Adjusting pressure to bring GeSn2N4 (I-42d) to a target minimum direct gap

I search for the pressure that gives GeSn2N4 (I-42d) a minimum direct gap of 1.01 eV (tolerance 0.05 eV), calculating with PBE in the unnamed code. The settings available to me are 0, 4, 8 and 16 GPa, and no others.

The first setting I try is 0 GPa. Result: 0.40 eV. The first run already sat at an end of the available settings and gave a value that is too low. Only one direction is left to try. I took 4 GPa, which gives 0.71 eV. From a straight line through the last two runs the target should lie at about 7.9 GPa. At 8 GPa, the closest I can use, I get 0.99 eV. The result matches the target of 1.01 eV closely enough, so I end the search.

Below is each run from the steps above, kept in the order I carried them out.

| pressure (GPa) | minimum direct gap (eV) |
|---|---|
| 0 | 0.40 |
| 4 | 0.71 |
| 8 | 0.99 |